Which of these 9 crystals that contain chlorine has a band gap of 2.87 eV, within 0.20 eV? We calculate the band gap one candidate at a time with PBE in GPAW. We already have the formation energy for all candidates from earlier work, as follows.

\begin{tabular}{lrr}
\hline
candidate & structure & formation energy (eV/atom) \\
\hline
Cu2NCl & P-4m2 & 0.34 \\
FeCoCl2F2 & Cmmm & -1.20 \\
K4Br3Cl & Cmmm & -1.81 \\
Cs2InSbBrCl5 & I4mm & -1.39 \\
Tl4Br3Cl & Cmmm & -0.92 \\
RbK2BiCl6 & Fm-3m & -1.56 \\
K2RuBr3Cl3 & R3m & -1.15 \\
KSr2AsCl2 & P-6m2 & -1.70 \\
GaCuAsCl & I2\_12\_12\_1 & -0.28 \\
\hline
\end{tabular}

Earlier results for crystals that contain chlorine show that those with a higher formation energy mostly have a smaller band gap. We use this to guide the choice. The first candidate is RbK2BiCl6, and it gives 3.86 eV. The result is above the target, so the next pick has a higher formation energy. That is K2RuBr3Cl3, with -1.15 eV/atom, and it gives 0.00 eV. Drawing a straight line through the two latest results, the target should sit at a formation energy of roughly -1.45 eV/atom. Among those left, Cs2InSbBrCl5 is nearest at -1.39 eV/atom. Its result is 0.90 eV. The search ends here without a match. Going by the results so far and the rule that guided the search, the crystal we want should have a formation energy between -1.56 eV/atom and -1.39 eV/atom, but none of the untried candidates falls in that range. The closest result came from RbK2BiCl6, at 3.86 eV.